Searching crystals that contain oxygen for a target band gap

This part of the data set looks for a crystal among 12 crystals that contain oxygen whose band gap is 3.829 eV, to within 0.200 eV. Candidates are calculated one after the other with PBE in GPAW 26.7.0. The following table lists the candidates together with their formation energy, which earlier calculations had already provided.

| candidate | formation energy (eV/atom) |
|---|---|
| HfAl2PbO6 (Imm2) | -2.54 |
| MgNb2O6 (P4_2/mnm) | -2.72 |
| Na2CrO2 (Immm) | -1.40 |
| Mg3CdO4 (Cm) | -2.19 |
| HfSnO4 (Pmn2_1) | -2.54 |
| SrCaZr2O6 (Imm2) | -3.29 |
| MnAl3O6 (R3) | -2.55 |
| AlInP6O18 (P1) | -2.12 |
| ZrO2 (Pbcn) | -3.43 |
| ScCrAu2O4 (P-3m1) | -1.70 |
| Ba2SrZr3O9 (P-3m1) | -3.28 |
| Sn2Sb2O7 (Fd-3m) | -1.34 |

Earlier results for crystals that contain oxygen show that those with a higher formation energy mostly have a smaller band gap, and this guided the choice of candidates.

1. Calculating Mg3CdO4 first yields a band gap of 1.813 eV.
2. Being below the target, this calls for a lower formation energy. The next candidate is therefore SrCaZr2O6, whose formation energy of -3.29 eV/atom leads to 3.704 eV.

This crystal is therefore the one the search was looking for, found after two runs.